The question was at which biaxial strain in the (0001) plane the elastic constant C44 of Al2InN3 (P3m1) would reach 72.9 GPa, within 0.6 GPa. Calculations with PBEsol in Quantum ESPRESSO were used to answer it. No settings other than -3, -1.5, 0, +1.5 and +3 % could be used for the runs.

The search began at 0 %, where the value came out at 68.6 GPa. As the result lay below the target and the direction was not yet known, a second run was made at +1.5 %. This gave 71.4 GPa. By a linear estimate through the last two points, the target lay at about +2.3 %. At +3 %, the nearest setting that could be used, the result was 73.3 GPa. With this value inside the tolerance, the search was complete after three runs.